Calculations with revPBE in FLEUR were performed for one candidate at a time, to identify which of 12 crystals that contain ruthenium has a density of states near the Fermi level of 1.55 states/eV per atom within 0.05 states/eV per atom. Prior to these calculations, the crystal structures were relaxed with PBE.

Known values of the mean atomic mass for the candidates are as follows.

```
candidate   structure  mean atomic mass (u)
NiRu             P3m1                 79.88
TaCoIrRu         Pmmm                133.29
Ni2PtRuSi4         Pm                 65.73
MnCo2RuGe2      P-3m1                 69.86
CoRu7            Pmmm                 95.80
Co2RuSi6        P-3m1                 43.05
TaRu        CsCl type                141.01
Nb3V3Ru2          R3m                 79.21
TiRu        CsCl type                 74.47
Co5Ru3          P-6m2                 74.73
NiPdPtRu3        Pmm2                110.57
IrRu3            Pmm2                123.86
```

Within crystals that contain ruthenium, earlier results link a higher mean atomic mass to a higher density of states near the Fermi level in most cases. The candidates were chosen on this basis.

Starting with MnCo2RuGe2, the density of states near the Fermi level comes out as 0.44 states/eV per atom. This is below the target, so a crystal with a higher mean atomic mass was chosen next: TaRu, whose mean atomic mass is 141.01 u. It gives 1.56 states/eV per atom. This crystal is the one sought, and the search ends after two runs.